### Progress report: pressure and the lattice parameter b of C11F7 (C2/m)

For C11F7 (C2/m), I want to know at which pressure the lattice parameter b equals 7.350 Å to within 0.020 Å. I run VASP with HSE06+D3 at a series of settings to find out. Runs are possible only at 0, 2, 4 and 8 GPa, so the answer has to come from these settings.

My first calculation was at 0 GPa. The result is 7.693 Å.

The value so far was too high. Since pressure usually shortens the lattice parameters, I moved to 4 GPa, on the side this points to, and obtained 7.336 Å. With that, the target of 7.350 Å is met within the tolerance, after two runs in total.